Using r2SCAN in VASP 6.6.1, we search for the pressure that gives Zr (hcp) a density of 6.58 g/cm³, within a tolerance of 0.03 g/cm³. Only the settings 0, 2, 4 and 8 GPa can actually be computed here.

Our first calculation is at 0 GPa, and it gives 6.45 g/cm³. The current value is too low. From physics, pressure raises the density, so the search moves on to 2 GPa. The result is 6.58 g/cm³. This lands close enough to 6.58 g/cm³, and we stop.